### Finding the biaxial strain in the (001) plane at which ZnSiN2 (P2_1/c) reaches a target minimum direct gap

For ZnSiN2 (P2_1/c), we searched for the biaxial strain in the (001) plane yielding a minimum direct gap of 3.715 eV within 0.005 eV, with each run calculated at the LDA level in CP2K. Runs can be carried out only at -1.5, -1, -0.5 and 0 %, with no intermediate settings.

We began at -1 %, which yields 3.752 eV. With the value above the target and only one point available, we added a run at -1.5 %, which yields 3.783 eV. A straight line through the last two runs reaches the target at about -0.40 %. The nearest available setting is -0.5 %, which gives 3.718 eV. The result lies close enough to 3.715 eV to fall within the tolerance, and no further runs are needed.